Goal: a lattice parameter c of 7.8386 Å (tolerance 0.0090 Å) for TiSnPb2O6 (P4/mmm), by adjusting the pressure. Method: PET-MAD-S 1.6 in UPET. In this setup, runs are possible only at 0, 5, 10 and 15 GPa.

At 0 GPa, the first result was 7.9706 Å.

The value so far is too high. Since pressure usually shortens the lattice parameters, I moved to 5 GPa, which gave 7.9025 Å.

From a straight line through the last two runs I expected the target near 9.7 GPa. The run at 10 GPa, the nearest setting, gave 7.8418 Å.

The result lies within the tolerance of the target, so no further runs are needed.

I summarize the runs in the table that follows, keeping the order in which they were run.

```
pressure (GPa)   c (Å)
0               7.9706
5               7.9025
10              7.8418
```